# Tuning the minimum direct gap of WMo3Te5S3 (Pm) by pressure

For WMo3Te5S3 (Pm), we look for the pressure that gives a minimum direct gap of 0.896 eV within 0.004 eV, using rev-vdW-DF2 calculations in VASP. The setup permits runs at 0, 1, 2, 3 and 4 GPa. No intermediate or further settings enter the calculation.

We begin with a run at 0 GPa. It gives 0.966 eV. With the first setting at the edge of the range and its value too high, the search has only one direction to go. It proceeds to 1 GPa, which gives 0.941 eV. From a linear estimate through the last two points, the target lies at about 2.8 GPa. At the nearest setting, 3 GPa, we find 0.895 eV. The value falls within the tolerance. We stop the search.

Below we list the runs described so far, one row per run, in order of execution.

```
pressure (GPa)	minimum direct gap (eV)
0	0.966
1	0.941
3	0.895
```